## Finding the thickness of a film with (11-20) faces at which AlTlAsP (P3m1) reaches a target ionisation energy

At which thickness of a film with (11-20) faces does the ionisation energy of AlTlAsP (P3m1) come to 5.598 eV, within 0.030 eV? This is determined with HSE06+D3(BJ) in VASP. Structural relaxation was carried out beforehand with PBEsol. Runs exist for 4.1, 6.2, 8.2 and 10.3 Å and for no other setting.

At 4.1 Å, the first run yields 5.923 eV. The value from the first run, made at an extreme setting, exceeds the target. The search therefore moves to the settings on one side, starting with 8.2 Å, which gives 5.484 eV.

The results at 4.1 Å and 8.2 Å bracket the target. A run at 6.2 Å, between the two, gives 5.580 eV. The result matches the target of 5.598 eV within tolerance, and no further runs are needed.